Exercise: searching crystals of space group P1 that contain sulfur for a wanted lattice parameter a

Exercise: which of 12 crystals of space group P1 that contain sulfur has a lattice parameter a of 6.819 Å, within 0.060 Å? The lattice parameter a is calculated with PBE in GPAW 26.7.0, one candidate at a time.

The mean atomic mass of each candidate is already known. It is listed below.

| candidate | mean atomic mass (u) |
|---|---|
| In4TeSeS4 | 79.41 |
| Si3GeC2S2O2 | 27.70 |
| Al3Ga5Te2Se2S4 | 60.68 |
| ZrHfTi2S8 | 51.83 |
| Al2Ga2Se3S3 | 52.65 |
| Li4Ge2Se5S | 49.99 |
| Zn4Hg5Te6S3 | 118.12 |
| SiGe3C2S2O2 | 36.61 |
| Cs2Ga2Te3S | 102.52 |
| CsRbSb4S8 | 68.71 |
| AlGaIn2SeS5 | 56.56 |
| Ga4SeS5 | 51.82 |

What do earlier results tell us? For crystals of space group P1 that contain sulfur, the lattice parameter a is mostly larger when the mean atomic mass is higher. We pick candidates with this in mind.

For AlGaIn2SeS5, the first candidate, we get 6.438 Å. The value is below the target. The next candidate should have a higher mean atomic mass. We take CsRbSb4S8, whose mean atomic mass is 68.71 u. The result is 6.712 Å. Draw a straight line through the last two points. It meets the target near a mean atomic mass of 73.45 u. The closest remaining candidate is In4TeSeS4 (79.41 u). The result is 6.792 Å. The search ends here, since this crystal is the one we looked for.